Search over biaxial strain in the (001) plane for a target strain normal to the plane in Zn2CuSnO4 (C2/m)

This entry records the search for the biaxial strain in the (001) plane at which the strain normal to the plane of Zn2CuSnO4 (C2/m) reaches 0.56 %, within 0.10 %. Each run is a PBE calculation performed in VASP. Calculations are available only at the following settings: -1.5, -0.75, +0.75 and +1.5 %.

A first calculation at +1.5 % returns -1.09 %.

So far the result is too low. It is known that a crystal that is stretched in a plane usually gets thinner across it. The search therefore moves to +0.75 %, which yields -0.55 %.

The straight line defined by the last two runs meets the target at approximately -0.79 %. The next run is therefore made at -0.75 %, the nearest available setting, giving 0.56 %.

The deviation from the target is within the tolerance, and the search stops here.